Question: what biaxial strain in the (0001) plane gives AuPt (R-3m) a density of states near the Fermi level of 0.55 states/eV per atom, within 0.01 states/eV per atom? Runs at several settings with optB88-vdW in CP2K 2026.2 answer it. The crystal structures were relaxed beforehand with PBEsol, a different method from the one used for these values. The calculations are limited to -1.6, -0.8, 0, +0.8 and +1.6 %, and no other settings are possible.

At 0 % the result is 0.58 states/eV per atom. This is too high, and one run does not show which way to go, so a second run is made at +1.6 %. It gives 0.64 states/eV per atom.

Drawing a straight line through the last two points puts the target near −0.80 %. We run at −0.8 %, the closest setting, and get 0.55 states/eV per atom. That is close enough to the target 0.55 states/eV per atom, and the search ends after three runs.